### Screening crystals that contain manganese for a chosen maximum atomic spin moment

We search 10 crystals that contain manganese for a maximum atomic spin moment of 3.791 μB, within 0.100 μB, calculating one candidate after another with PBEsol in the unnamed plane-wave code.

Earlier calculations provide the volume per atom for every candidate, listed in the following table.

| candidate | structure | volume per atom (Å³) |
|---|---|---|
| Mn3Fe6SiGe2 | Immm | 10.88 |
| MnCrP2 | Pnnm | 11.80 |
| MnIn2O4 | spinel | 13.04 |
| Mn3Fe | Cu3Au type | 10.28 |
| Mn3Cu2PtSb3 | P3m1 | 18.41 |
| MnPt2Se3 | P-3m1 | 19.08 |
| MnPd2Sb | Heusler | 16.13 |
| Y2MnCrO6 | P-6m2 | 12.24 |
| NbMnGa2 | Pmn2_1 | 14.53 |
| MnFe3Co4B4 | Amm2 | 8.49 |

We can use what is known for crystals that contain manganese. In earlier results, those with a larger volume per atom mostly had a larger maximum atomic spin moment, so that is how we pick.

1. For Mn3Fe6SiGe2, the first candidate, the maximum atomic spin moment is 2.513 μB.
2. The result falls short, so we pick NbMnGa2, whose volume per atom is larger at 14.53 Å³. We get 2.096 μB.
3. Against the rule of thumb, NbMnGa2 landed further from the target. The volume per atom clearly is not the whole story, so we keep going. Since that is too low, we choose MnPt2Se3, with a larger volume per atom of 19.08 Å³, and obtain 4.093 μB.
4. From the last two results, a straight line gives a volume per atom of about 18.39 Å³. Closest among the rest is Mn3Cu2PtSb3 at 18.41 Å³, which gives 3.858 μB.

This is the crystal we were after, found after four runs.